This page records a search among 12 crystals of space group P4mm for a density of states near the Fermi level of 0.599 states/eV per atom, within 0.030 states/eV per atom. Each candidate is calculated in turn with revTPSS in VASP 6.6.1. The crystal structures had been relaxed with PBEsol before these calculations. Known values of mean atomic mass for all candidates are given in the following table.

```
candidate    mean atomic mass (u)
Sc2CuAg                        65
In2Fe2SeC                      72
LiZnAl                         33
MnCdCoSi                       64
ZnAlGe                         55
Cr2Cu2AsP                      56
Fe2Ni3Pt3                     109
MnFe2Ni5Pt2                    85
MnFeNiPt                       91
ZnAlCd                         68
ZnAlIn                         69
Nb2CuAg                        89
```

Earlier results for crystals of space group P4mm show that those with a higher mean atomic mass mostly have a higher density of states near the Fermi level. This was used to guide the choice of candidates. The search is started with MnCdCoSi. Its density of states near the Fermi level is found to be 0.380 states/eV per atom. Since the value is too low, a higher mean atomic mass is looked for. In2Fe2SeC (72 u) is chosen and gives 0.490 states/eV per atom. Fitting a straight line to the last two results gives a mean atomic mass of about 80 u. So MnFe2Ni5Pt2 is next, at 85 u. Its result is 1.127 states/eV per atom. Search outcome: no match. According to the guiding rule and the values computed so far, the wanted crystal should have a mean atomic mass in the range 72 u to 85 u. No candidate left untested falls within this range. The closest value, 0.490 states/eV per atom, was given by In2Fe2SeC.